### Finding the strain along [1-100] under uniaxial stress that gives a target basal-plane lattice thermal conductivity at 300 K for SiC (P3m1)

Question: at what strain along [1-100] under uniaxial stress does the basal-plane lattice thermal conductivity at 300 K of SiC (P3m1) reach 326.14 W/(m K), within 3.00 W/(m K)? I answered this with PBEsol calculations in VASP. The setting can only take the values -2, -1, 0, +1 and +2 %.

A first run at 0 % yields 343.08 W/(m K).

The value is above target. To find the direction, a second run at +2 % gives 306.74 W/(m K).

The last two runs, joined by a straight line, reach the target at roughly +0.9 %. At +1 %, the nearest possible setting, the result is 325.97 W/(m K).

The target was 326.14 W/(m K), and this result is within the tolerance, which ends the search.

Below is the complete record of runs, in chronological order.

| strain (%) | basal-plane lattice thermal conductivity at 300 K (W/(m K)) |
|---|---|
| 0 | 343.08 |
| 2 | 306.74 |
| 1 | 325.97 |